This section looks for a crystal among 12 oxygen vacancies whose defect formation energy is 3.22 eV, within 0.09 eV. Candidates are calculated one after another with PBE in VASP. Earlier calculations give the maximum shift of a host atom for every candidate, as listed here.

| candidate | crystal structure | defect | max. shift of a host atom (Å) |
|---|---|---|---|
| Si2N2O | Cmc2_1 | O vacancy, cell of 29 atoms | 0.253 |
| Zr2SiGeO8 | Cmm2 | O vacancy (site 3 of 4), cell of 23 atoms | 0.746 |
| ZnIn4CdO8 | F-43m | O vacancy (next to 3 In and 1 Zn), cell of 27 atoms | 0.502 |
| Zr3HfO8 | Amm2 | O vacancy (site 2 of 6), cell of 23 atoms | 0.090 |
| HfSnO4 | Cmmm | O vacancy (next to 1 Hf and 2 Sn), cell of 23 atoms | 0.155 |
| MgV2O6 | C2/m | O vacancy (3-fold site), cell of 26 atoms | 0.278 |
| MgZn4Cd3O8 | P3m1 | O vacancy (site 5 of 8), cell of 47 atoms | 0.500 |
| AlAgO2 | R-3m | O vacancy, cell of 27 atoms | 0.551 |
| BaCaTi2O6 | Amm2 | O vacancy (3-fold site), cell of 29 atoms | 0.256 |
| Mg2SiGeO6 | R3 | O vacancy (site 2 of 2), cell of 39 atoms | 0.415 |
| MgZn5O6 | R3 | O vacancy (site 1 of 4), cell of 23 atoms | 0.270 |
| Fe2SbAsO6 | R3m | O vacancy (2-fold site), cell of 29 atoms | 0.801 |

For oxygen vacancies, earlier results suggest that the defect formation energy is mostly lower where the maximum shift of a host atom is larger. Candidates are chosen with this in mind.

The first candidate is the O vacancy in Si2N2O, and its defect formation energy comes out as 5.49 eV.

With the result too high, the O vacancy in Fe2SbAsO6 follows, having a larger maximum shift of a host atom of 0.801 Å. It gives 3.15 eV.

This crystal is the one that was looked for, found after two runs.